Which of these 13 crystals that contain selenium comes to an elastic constant C11 of 50.4 GPa, within 5.0 GPa? Each is calculated in turn with rev-vdW-DF2 using Quantum ESPRESSO. The candidates and their volumes per atom, as found in earlier calculations, are these:

| candidate | structure | volume per atom (Å³) |
|---|---|---|
| MoSe2 | P6_3/mmc | 20.478 |
| SnSeS | P3m1 | 24.741 |
| Al2TeSe | R3m | 28.273 |
| P2Te2Se | R-3m | 24.393 |
| In2SeS | R3m | 28.218 |
| In2TeSe | R3m | 32.991 |
| SiSe2 | I-42d | 25.750 |
| MoSeS | P3m1 | 18.959 |
| Al2SeS | R3m | 23.507 |
| HfSeS | P3m1 | 23.506 |
| ZrSe2 | CdI2 type | 25.273 |
| WSe2 | R3m | 20.659 |
| WMoTe2Se2 | P-6m2 | 22.990 |

Earlier results for crystals that contain selenium show that those with a larger volume per atom mostly have a lower elastic constant C11. This guides the choice among the candidates. We begin with HfSeS. Its elastic constant C11 comes out as 131.7 GPa. To lower the result, we choose Al2TeSe, whose volume per atom of 28.273 Å³ is larger. The calculation gives 78.7 GPa. Since the value exceeds the target, In2TeSe follows, with a larger volume per atom of 32.991 Å³. It yields 54.7 GPa. Its value matches the target of 50.4 GPa within the tolerance, so this is the crystal the search looked for.